This section determines, by PBEsol calculations in VASP, the strain along [1-100] under uniaxial stress that brings the minimum direct gap of MgTe (wurtzite) to 2.36 eV with a tolerance of 0.01 eV. It should be borne in mind that the workflow permits runs at 0, +1, +2 and +3 % alone.

Starting at +2 % yields 2.32 eV.

That is too low, but which way to go is not yet known from one run. A trial at 0 % gives 2.39 eV.

Fitting a straight line to the last two results puts the target at roughly +0.9 %. The closest setting that can be used is +1 %, and it gives 2.35 eV.

This is within tolerance of the target, so the search ends here.